This search determines the pressure that brings the minimum direct gap of Sc2AlGaO6 (Cm) to 6.24 eV, within 0.02 eV. Calculations use PBE0 and are performed in VASP 6.6.1. Structural relaxation was performed separately, with PBE. Runs are available only at the following settings: 0, 2.5, 5 and 7.5 GPa.

The first run is made at 5 GPa and gives 6.39 eV.

Result too high. To establish the direction, the next run is at 7.5 GPa: 6.53 eV.

Assuming a linear dependence between the last two runs gives 2.3 GPa. The closest setting available, 2.5 GPa, yields 6.24 eV.

The result agrees with the target of 6.24 eV within the tolerance. The search is complete after three runs.